## Finding the biaxial strain in its plane that gives Bi3SbTe3S3 (single layer) a chosen minimum direct gap

The target is a minimum direct gap of 1.066 eV for Bi3SbTe3S3 (single layer), within 0.005 eV, and the variable to adjust is the biaxial strain in its plane. Each run was a calculation with PBE in VASP. It should be said that runs could only be carried out at -2, -1, 0, +1 and +2 %, and no intermediate settings were considered.

The first run, at 0 %, gives 1.028 eV. The value is below the target, but with only one result the direction is unclear, so I tried -2 % next, which gives 1.080 eV. The last two runs, joined by a straight line, point to about -1.5 %. At -1 %, the closest setting to that, the value is 1.057 eV. No setting gave a result within the tolerance. The target of 1.066 eV lies between the results for -2 % and -1 %, which are neighbouring settings, but neither is close enough. The nearer of the two is -1 %, with 1.057 eV, and a straight line between the two results reaches the target at about -1.4 %.